Goal: find the share of Se replaced by S at which the volume per atom of Ge6TeSe5 (Cm) is 21.11 Å³, give or take 0.10 Å³. The calculations are done with PBEsol in GPAW 26.7.0. Runs can only be done at the following settings: 0, 40, 60, 80 and 100 %.

Our first run is at 100 %, with a result of 20.62 Å³.

The first run already used the setting at one end of the range, and the result came out too low. That leaves only the settings on one side, so the next run uses 80 %, which gives 21.11 Å³.

The target of 21.11 Å³ is met within the tolerance, and the search ends here.